Ca2Au2Pb (P4/mbm): mean nearest-neighbour distance against strain along [110] under uniaxial stress

Exercise: at which strain along [110] under uniaxial stress does the mean nearest-neighbour distance of Ca2Au2Pb (P4/mbm) reach 3.007 Å, within 0.001 Å? We answer this with PBE calculations in SIESTA. Consider only -1, 0, +1 and +2 %, since runs at any other setting are not possible here.

Start with 0 %. The result is 3.003 Å.
The current result is too low. It is known that stretching a crystal usually moves its atoms apart. The search therefore moves to +2 %, which gives 3.012 Å.
The line through the two most recent results meets the target at roughly +0.9 %. Rounded to an available setting, this is +1 %, giving 3.007 Å.
This lies within the tolerance, and the search ends.